We determine the pressure for which the band gap of CsCl (CsCl type) comes to 5.089 eV, within 0.007 eV, by a sequence of calculations with PBEsol in Quantum ESPRESSO 7.5. At settings other than 0, 0.5, 1, 1.5 and 2 GPa, no runs could be done.

A first run is made at 0 GPa. It gives 5.229 eV.

At the outermost setting the first result exceeds the target. The remaining candidates all lie on one side of it, so 0.5 GPa follows, with the result 5.193 eV.

Drawing a straight line through the two most recent results gives an estimate of about 1.94 GPa. At the nearest available setting, 2 GPa, the value is 5.087 eV.

The value 5.087 eV, obtained at 2 GPa, meets the target after three runs.

The following table records each run in the sequence in which it was made.

\begin{tabular}{lr}
\hline
pressure (GPa) & band gap (eV) \\
\hline
0 & 5.229 \\
0.5 & 5.193 \\
2 & 5.087 \\
\hline
\end{tabular}